This workflow searches 9 films with (11-20) faces for one whose surface energy equals 1.399 J/m² to within 0.070 J/m², calculating candidates one after another with PET-OMAD-S in UPET. The table below lists the mean nearest-neighbour distance of each candidate, as known from earlier calculations.

```
candidate       crystal structure   film  mean nearest-neighbour distance (Å)
AlInAs2(11-20)                R3m  6.2 Å                                2.514
YTeF(11-20)                  R-3m  6.1 Å                                2.549
SrCuSb(11-20)            P6_3/mmc  6.7 Å                                2.742
CoPtO2(11-20)                R-3m  5.6 Å                                1.869
GeSnPbC(11-20)               P3m1  6.1 Å                                2.197
Mg2SeS(11-20)                P3m1  6.2 Å                                2.426
CdTe(11-20)              wurtzite  7.0 Å                                2.762
MoC(11-20)                WC type  4.4 Å                                2.058
ZrSiC2(11-20)              P6_3mc  6.7 Å                                1.910
```

Earlier results for films with (11-20) faces indicate that a larger mean nearest-neighbour distance mostly goes with a lower surface energy, and the workflow uses this to choose among the candidates.

The first candidate is YTeF(11-20), whose surface energy comes out as 0.549 J/m². This is too low, so the next candidate should have a smaller mean nearest-neighbour distance. The choice is GeSnPbC(11-20), whose mean nearest-neighbour distance is 2.197 Å, and it gives 0.023 J/m². For GeSnPbC(11-20) the value moved away from the target, which the rule of thumb did not predict. The mean nearest-neighbour distance therefore does not decide the outcome alone, and the search continues. With the last result too low, CoPtO2(11-20) is chosen next for its smaller mean nearest-neighbour distance of 1.869 Å. Its calculation gives 1.888 J/m². A linear estimate based on the last two results points to a mean nearest-neighbour distance of about 1.955 Å, so ZrSiC2(11-20), whose mean nearest-neighbour distance of 1.910 Å is nearest among those left, is calculated next. It gives 1.414 J/m². With this value the crystal meets the requirement, and no further candidates need to be calculated.